## Adjusting the lattice parameter b of InSbSe (Pm) by share of Se replaced by S

Using HSE06+D3 in VASP 6.6.1, we look for the share of Se replaced by S at which InSbSe (Pm) reaches a lattice parameter b of 4.0687 Å, allowing a deviation of 0.0040 Å. We cannot choose the setting freely, because runs are possible only at 0, 25, 50, 75 and 100 %.

The search begins at 75 %, where the value is 4.0000 Å. We are below the target, and with only one run the way forward is not clear. At 25 % the value is 4.0439 Å.

That step was not large enough, although the direction was correct. At 0 %, further along, the result is 4.0664 Å. This agrees with the target within the tolerance, which concludes the search.